Finding the biaxial strain in the (0001) plane that gives Al4Se3S (P3m1) a chosen minimum direct gap

We want the biaxial strain in the (0001) plane at which Al4Se3S (P3m1) has a minimum direct gap of 2.404 eV. A deviation of up to 0.020 eV is acceptable. The calculations use r2SCAN+rVV10 in VASP. The geometries come from an earlier relaxation with r2SCAN+D3(BJ). Runs are available only at 0, +0.8, +1.6 and +2.4 %.

The starting point is 0 %. There the value is 2.678 eV. The first run used an extreme setting. Its value is too high. Only settings on one side remain. The next run uses +1.6 %. It gives 2.391 eV. That result is close enough to the target of 2.404 eV. The search stops here. An interpolation between runs places exactly 2.404 eV at about +1.528 %.